The aim is to identify which of 11 crystals of four elements has a band gap of 1.18 eV within 0.06 eV. Candidates are calculated one after another with SCAN+rVV10 in VASP.

Earlier calculations provide the mean nearest-neighbour distance for each candidate. These values are collected below.

| candidate | structure | mean nearest-neighbour distance (Å) |
|---|---|---|
| Al3CuP2Se2 | P-4m2 | 2.37 |
| Al3CuP2Te2 | P-4m2 | 2.44 |
| Bi4Te4SO | P2/m | 2.88 |
| Ca2MgPN | P4/mmm | 2.40 |
| HgPb5Se2S4 | P-6m2 | 2.82 |
| Al2GaInN4 | P3m1 | 1.93 |
| In2Bi2Te3S3 | Pm | 2.75 |
| Ca2MgSbN | P4/mmm | 2.49 |
| AlSiCN | P3m1 | 1.84 |
| Al3CuP2S2 | P-4m2 | 2.31 |
| InBiTeS2 | Pm | 2.71 |

In earlier results for crystals of four elements, the band gap is mostly smaller when the mean nearest-neighbour distance is larger. The selection of candidates is based on this.

1. The calculation of Ca2MgSbN is carried out first and gives 0.00 eV.
2. The last result falls short of the target. A candidate with a smaller mean nearest-neighbour distance is therefore calculated: Al3CuP2S2 (2.31 Å), which yields 1.45 eV.
3. A linear estimate from the last two results places the target near a mean nearest-neighbour distance of 2.34 Å. The closest remaining candidate is Al3CuP2Se2, at 2.37 Å, which yields 1.16 eV.

This crystal is therefore accepted as the one looked for, and the search is concluded.